The biaxial strain in the (100) plane that gives ZrHf3Se8 (C2/m) a chosen band gap

The target is a band gap of 0.33 eV for ZrHf3Se8 (C2/m), within 0.02 eV. The setting to vary is biaxial strain in the (100) plane. Each run uses PBE in CP2K. The crystal structures were relaxed beforehand with r2SCAN+D3(BJ). The settings at which a calculation may be performed are restricted to -2, -1, 0, +1 and +2 %.

The search begins at 0 %. There the value is 0.47 eV. This is too high. One run does not show which way to go. So the second run is at -2 %. It gives 0.19 eV. A straight line through the last two runs reaches the target at about -1.0 %. The nearest available setting is -1 %. It gives 0.34 eV. This result is within the tolerance. In total the search used three runs.

The table shows each run in turn. The first row is the first run made.

```
strain (%)  band gap (eV)
0                    0.47
-2                   0.19
-1                   0.34
```